## Identifying, among crystals of space group Pnma, a crystal with a given density

To find which of 8 crystals of space group Pnma reaches a density of 4.5 g/cm³ to within 0.1 g/cm³, candidates were calculated in turn using rVV10 as implemented in the unnamed plane-wave code. The table below gives the known mean atomic mass of every candidate.

| candidate | mean atomic mass (u) |
|---|---|
| SnTe | 123.16 |
| Te2C | 89.07 |
| Sn2S3 | 66.72 |
| SnSe | 98.84 |
| SnO | 67.35 |
| SnS | 75.38 |
| MoTeSe | 100.84 |
| H4CSN2 | 9.51 |

For crystals of space group Pnma, earlier calculations indicate that the density is mostly higher where the mean atomic mass is higher. The search made use of this.

The initial candidate, SnO, has a calculated density of 5.6 g/cm³. The value being too high, the search turns to Sn2S3, which has a lower mean atomic mass (66.72 u). Its calculated value is 4.5 g/cm³. This crystal is therefore the one that was sought, and the search ended there.